The question addressed here is at which biaxial strain in the (010) plane the mean nearest-neighbour distance of Co2NiRuSi8 (C2/m) equals 2.3369 Å to within 0.0007 Å. Calculations with revPBE in SIESTA 5.4.2 are used to answer it. The available runs are restricted to the settings -1, -0.5, 0, +0.5 and +1 %.

The initial run is made at +0.5 % and gives 2.3449 Å. It is known that stretching a crystal usually moves its atoms apart. With the present value too high, the appropriate next setting is 0 %, and it gives 2.3416 Å. A linear estimate from the last two runs places the target near -0.71 %. The closest setting available, -0.5 %, yields 2.3373 Å. This meets the target within the tolerance, and the search is concluded.

For reference, the complete sequence of runs is tabulated below.

```
strain (%)  mean nearest-neighbour distance (Å)
0.5                                      2.3449
0                                        2.3416
-0.5                                     2.3373
```